## The mean nearest-neighbour distance of WMoN2 (Imm2) as a function of biaxial strain in the (001) plane

Using PBE in VASP, we look for the biaxial strain in the (001) plane at which WMoN2 (Imm2) reaches a mean nearest-neighbour distance of 2.1904 Å, allowing a deviation of 0.0008 Å. We cannot choose the setting freely, because runs are possible only at 0, +1.2, +2.4 and +3.6 %.

A first calculation at 0 % yields 2.1739 Å. Our current result is too low. We know from physics that stretching a crystal usually moves its atoms apart. This points to +1.2 % as the next setting, and the calculation gives 2.1801 Å.

Drawing a straight line through the last two results, we expect the target near +3.2 %. We run the closest available setting, +3.6 %, and obtain 2.1907 Å. With this value inside the tolerance, the search is complete after three runs.